### The biaxial strain in the (001) plane at which ZrN (rock salt) attains a chosen Fermi velocity

Using FLEUR with PBEsol, we looked for the biaxial strain in the (001) plane at which ZrN (rock salt) attains a Fermi velocity of 9.68 ×10⁵ m/s, accepting results within 0.03 ×10⁵ m/s. Before the calculations reported here, each structure was relaxed with PBE. Runs are available at -3, -1.5, 0, +1.5 and +3 % and at no other settings.

At 0 %, the starting point, the result is 10.17 ×10⁵ m/s. This is too high. We needed a second point to see which direction helps and chose -3 %, which gives 10.26 ×10⁵ m/s. We had moved the wrong way, so the next run was placed at +3 %, on the other side. The result is 9.66 ×10⁵ m/s. With 9.66 ×10⁵ m/s at +3 %, the target of 9.68 ×10⁵ m/s is met. The search took three runs. If we interpolate between the calculated points, a value of exactly 9.68 ×10⁵ m/s corresponds to about +2.88 %.

We list the complete sequence of runs below, from first to last.

```
strain (%)  mean Fermi velocity (×10⁵ m/s)
0                                    10.17
-3                                   10.26
3                                     9.66
```